The search covers 12 crystals of four elements, and ends when a candidate with a volume per atom of 26.9 Å³, within 0.5 Å³, is found. Each PET-OMAD-S calculation is done in UPET 0.3.1.

For each candidate, the mean atomic mass is known in advance:

| candidate | structure | mean atomic mass (u) |
|---|---|---|
| CaZn2SbN | Pmmm | 61.3 |
| AlGa2In2P5 | Cm | 55.1 |
| Ti8Mo4CN3 | P-3m1 | 51.3 |
| AlGa2Sb2As | Cm | 80.8 |
| ZrTa2MoSi8 | C222 | 64.5 |
| Ba4Zr3HfO12 | Im-3m | 59.7 |
| AlIn3As2P2 | Pm | 72.9 |
| SrTaP2Cl | Ima2 | 73.2 |
| AlGa2InP4 | Pm | 50.6 |
| In6SbAsP4 | C222 | 84.1 |
| Zn3CdCu4Ag4 | Pmm2 | 82.9 |
| ZrTi2NbSi8 | Amm2 | 42.0 |

In earlier results for crystals of four elements, those with a higher mean atomic mass have mostly had a larger volume per atom. This trend, which holds for crystals of four elements, is used to guide the choice. First, ZrTi2NbSi8 is calculated: 14.7 Å³. As the result is too low, the search moves to a higher mean atomic mass, choosing SrTaP2Cl (73.2 u). This gives 22.7 Å³. Too low, so In6SbAsP4 is chosen next for its higher mean atomic mass of 84.1 u. Its result is 27.2 Å³. With this result the crystal sought has been found, and the search ends.